Finding the biaxial strain in the (10-10) plane at which AlInAsP (R3m) reaches a given strain normal to the plane

We wish to determine the biaxial strain in the (10-10) plane for which AlInAsP (R3m) has a strain normal to the plane of 0.540 %, allowing a tolerance of 0.100 %. Each trial is a calculation with GFN1-xTB, carried out in tblite. Only the settings -2, -1, +1 and +2 % may be used for runs. Intermediate values are not accessible.

We begin at −2 %, which yields 0.947 %. Because a crystal that is stretched in a plane usually gets thinner across it, a result that is too high tells us on which side of the current setting to look. The next run uses +1 % and yields −0.981 %. A straight line through the last two runs reaches the target at about −1.4 %. The nearest available setting is −1 %, which gives 0.508 %. The result is within the tolerance, so the target of 0.540 % is met and no further runs are needed.

The runs described above are collected in the following table, in the order in which they were carried out.

| strain (%) | normal strain (%) |
|---|---|
| −2 | 0.947 |
| 1 | −0.981 |
| −1 | 0.508 |